We look for the strain along [0001] under uniaxial stress that gives HfNbAlC (P-3m1) a mean nearest-neighbour distance of 2.386 Å, within 0.001 Å, using PET-MAD-S 1.6 calculations in UPET 0.3.1. The available runs cover -1.5, 0, +1.5 and +3 % and nothing in between.

At 0 %, the first calculation yields 2.380 Å. It is known that stretching a crystal usually moves its atoms apart. With the current value too low, the search moves to +3 % and obtains 2.392 Å.

Drawing a straight line through the last two points puts the target near +1.5 %. The closest setting we can use is +1.5 %, and it yields 2.386 Å. This lies close enough to the target to end the search.